We want the strain along [001] under uniaxial stress at which Bi4AsIO4 (C2/m) has a transverse strain of 0.42 %, give or take 0.04 %. I used PBEsol in CP2K 2026.2 to find it. I can only run it at -1.5, -0.75, +0.75 and +1.5 %.

I started at +1.5 %. That gives -0.41 %. The current value is too low. The relevant fact here is that a crystal that is stretched in one direction usually shrinks across it. Following it, the next setting is -0.75 %. That run gives 0.21 %. A straight line through the last two runs reaches the target at about -1.51 %. The nearest available setting is -1.5 %, which gives 0.44 %. That result meets the target within the tolerance. No further runs are needed.